We want the biaxial strain in the (100) plane that brings the in-plane stress of In2SiGeO7 (Cm) to −3.4 GPa, to within 0.3 GPa. Calculations with r2SCAN in the unnamed plane-wave code are used to find it. The available settings are -1.5, -0.75, +0.75 and +1.5 %. Calculations at any other setting cannot be requested.

The first run, at +1.5 %, gives 3.1 GPa.
So far the result is too high, and more stretching needs more tensile stress. The search therefore moves to −0.75 %, on the side that corrects this, and obtains −1.6 GPa.
A linear estimate based on the last two runs points to about −1.61 %. At −1.5 %, the closest setting available, we obtain −3.3 GPa.
The result is within the tolerance, which ends the search.

Here is the full list of runs, kept in the same order as they were made.

| strain (%) | in-plane stress (GPa) |
|---|---|
| 1.5 | 3.1 |
| −0.75 | −1.6 |
| −1.5 | −3.3 |